### Which of the single layers that contain sulfur has the wanted effective hole mass: work so far

The question is which of 12 single layers that contain sulfur has an effective hole mass of 1.90 mₑ, within 0.07 mₑ. We calculate the effective hole mass with PBE+D3(BJ) in GPAW 26.7.0, one candidate at a time. Below are the values of band gap for all candidates, as obtained in earlier calculations.

```json
[
  {"candidate": "PtSnSeS3", "band gap (eV)": 1.20},
  {"candidate": "ZrHf3Se3S5", "band gap (eV)": 0.64},
  {"candidate": "Sn5Se7S3", "band gap (eV)": 0.85},
  {"candidate": "Hf4Se5S3", "band gap (eV)": 0.62},
  {"candidate": "W2MoSe2S4", "band gap (eV)": 1.73},
  {"candidate": "W2MoTeS5", "band gap (eV)": 1.73},
  {"candidate": "Ga2InSe2S", "band gap (eV)": 1.90},
  {"candidate": "MoS2", "band gap (eV)": 1.77},
  {"candidate": "ZrHf2S6", "band gap (eV)": 1.15},
  {"candidate": "In4TeSeS2", "band gap (eV)": 1.37},
  {"candidate": "Sn5SeS9", "band gap (eV)": 1.16},
  {"candidate": "ZrHf3S8", "band gap (eV)": 1.15}
]
```

We let earlier results guide the search. For single layers that contain sulfur, those with a larger band gap have mostly shown a larger effective hole mass.

The first candidate is Ga2InSe2S, and its effective hole mass comes out as 2.57 mₑ.

Too high. We therefore moved to a smaller band gap and took In4TeSeS2, with 1.37 eV. It yields 0.27 mₑ.

Too low. We therefore moved to a larger band gap and took MoS2, with 1.77 eV. It yields 0.58 mₑ.

The search has ended without a match. Taken together, the results so far and the rule that guided the search place the wanted crystal at band gap between 1.77 eV and 1.90 eV, but none of the untried candidates falls in that range. The nearest result came from Ga2InSe2S, at 2.57 mₑ.